Among 14 crystals that contain zirconium, a crystal with a minimum direct gap within 0.200 eV of 4.271 eV is sought. Each candidate is calculated in turn with LDA, using CP2K. The following table gives each candidate with its mean nearest-neighbour distance, taken from earlier calculations.

```
candidate              mean nearest-neighbour distance (Å)
ZrSi2O6 (C222)                                       1.645
ZrTiO4 (P2_1/m)                                      1.964
ZrZnCu2Se4 (I-42m)                                   2.405
ZrCoP (half-Heusler)                                 2.424
ZrTiPb2O6 (P4mm)                                     2.045
ZrTiPb2O6 (R3m)                                      2.032
Zr2SeS3 (P3m1)                                       2.549
ZrS2 (Pca2_1)                                        2.494
ZrNCl (R-3m)                                         2.306
ZrCoBi (half-Heusler)                                2.640
ZrTiSn2O6 (P4mm)                                     2.014
ZrNiSn (half-Heusler)                                2.601
Zr3GeO8 (I-42m)                                      1.925
ZrSi3O8 (Fmm2)                                       1.631
```

Since earlier results for crystals that contain zirconium mostly pair a larger mean nearest-neighbour distance with a smaller minimum direct gap, the candidates are chosen accordingly. We start with Zr2SeS3, which gives 0.893 eV. The result falls short of the target. The next candidate therefore has a smaller mean nearest-neighbour distance: ZrSi2O6 (1.645 Å), which gives 5.218 eV. From a straight line through the two latest results, the target corresponds to a mean nearest-neighbour distance of roughly 1.843 Å. Among the remaining crystals, Zr3GeO8 (1.925 Å) is closest. Its result is 4.232 eV. At 4.232 eV, the result for Zr3GeO8 satisfies the target of 4.271 eV. In total, three runs were made.